Which of these 15 crystals that contain zinc has an effective electron mass of 0.152 mₑ, within 0.010 mₑ? To answer that, the candidates were calculated one at a time with PBE in VASP. Here is the band gap of each candidate, taken from earlier calculations:

```
candidate               band gap (eV)
ScZn2Al2InO8 (Pm)                2.34
Zn2Hg2PbS5 (Imm2)                1.10
MgZn2HgTe4 (Cm)                  0.57
SrMgZnN2 (P2/c)                  1.05
Sc3Zn2InO8 (Cm)                  2.23
Zn5CdSe2S4 (P3m1)                1.28
Mg2Zn2TeSe2S (P-42_1m)           1.72
Mg2ZnCd2Hg3Te8 (Cm)              0.38
MgZnCdHgSe4 (Pm)                 0.53
MgZn5O6 (P31m)                   1.12
Mg3Zn2CdHg2Te8 (C2)              0.91
Zn6HgTe7 (R3m)                   0.36
BaZnPF (P4/nmm)                  0.44
ZnCd3Se4 (P-43m)                 0.60
Mg2Zn5CdTe8 (R3m)                0.91
```

The choice is guided by earlier results for crystals that contain zinc: in those, a larger band gap mostly came with a larger effective electron mass.

1. For the first run I took Sc3Zn2InO8, and the result is 0.326 mₑ.
2. The result is above the target. I therefore moved to a crystal with a smaller band gap, namely MgZn5O6 (1.12 eV), which gives 0.189 mₑ.
3. That is too high, so the next candidate should have a smaller band gap: Mg3Zn2CdHg2Te8, with a band gap of 0.91 eV. It gives 0.088 mₑ.
4. A straight line through the last two results puts the target at a band gap of about 1.04 eV. Of the crystals left, SrMgZnN2 comes nearest (1.05 eV), and it gives 0.148 mₑ.

This is close enough to the target of 0.152 mₑ, so the search ends here, after four runs.